# Tuning the biaxial strain in the (0001) plane to reach a chosen volume per atom in InN (wurtzite)

The goal is a volume per atom of 16.05 Å³ for InN (wurtzite), within 0.03 Å³. We look for the biaxial strain in the (0001) plane that gives it. The runs use PBEsol in VASP. Nothing between the listed points is computed. The available settings are 0, +1, +2 and +3 %.

The search begins at 0 %, which gives 15.50 Å³. Right now we are too low. From physics, stretching a crystal usually gives it more volume. So the next run should use +2 %. That run gives 15.86 Å³.

Draw a straight line through the last two runs. It hits the target at about +3.1 %. The nearest setting we can use is +3 %, and it gives 16.03 Å³. This is close enough to 16.05 Å³. We are done, after three runs.